**Finding a crystal with a set Fermi velocity among crystals that contain selenium**

Which of these 13 crystals that contain selenium has a Fermi velocity of 10.283 ×10⁵ m/s, to within 0.300 ×10⁵ m/s? We work through them one at a time with SCAN in VASP. We did not relax the structures again here. They come from an earlier relaxation with r2SCAN. Each candidate's mean atomic mass is known in advance and given below.

| candidate | structure | mean atomic mass (u) |
|---|---|---|
| PtGeTeSe | P4/mmm | 118.6 |
| PdSe | zinc blende | 92.7 |
| Cd2TeSe | R-3m | 107.8 |
| CuSbSe2 | R3m | 85.8 |
| CoNiSe2 | R-3m | 68.9 |
| ZnPtTeSe | P4/mmm | 116.8 |
| HgPtTeSe | P4/mmm | 150.6 |
| PdSe | wurtzite | 92.7 |
| CuGeTeSe | P4/mmm | 85.7 |
| CdPtTeSe | P4/mmm | 128.5 |
| CuSe | zinc blende | 71.3 |
| PtPbTeSe | P4/mmm | 152.2 |
| PdSe | rock salt | 92.7 |

For crystals that contain selenium, earlier results show a Fermi velocity that is mostly higher where the mean atomic mass is higher. We let this guide which candidate to try. First up is CoNiSe2, with a result of 2.251 ×10⁵ m/s. That is too low, so next we take a crystal with a higher mean atomic mass: HgPtTeSe, whose mean atomic mass is 150.6 u. It gives 9.355 ×10⁵ m/s. Below target, so we go to PtPbTeSe, whose mean atomic mass is higher at 152.2 u. Result: 10.121 ×10⁵ m/s. This is close enough to the target of 10.283 ×10⁵ m/s, and the search ends with this crystal after three runs.